**The biaxial strain in the (001) plane required for a chosen volume per atom in CrRh3 (Cu3Au type)**

We wish to determine the biaxial strain in the (001) plane for which CrRh3 (Cu3Au type) has a volume per atom of 12.501 Å³, allowing a tolerance of 0.030 Å³. Each trial is a calculation with LDA, carried out in GPAW. Only the settings -2, -1, 0, +1 and +2 % may be used for runs. Intermediate values are not accessible.

The calculation at 0 %, our starting point, gives 12.800 Å³. As the value found so far is too high and stretching a crystal usually gives it more volume, the search continues with −1 %. The result at this setting is 12.654 Å³. A linear estimate from the last two results places the target near −2.0 %. We therefore run at −2 %, the nearest setting available, and obtain 12.507 Å³. This value is close enough to 12.501 Å³, and the search is complete after three runs.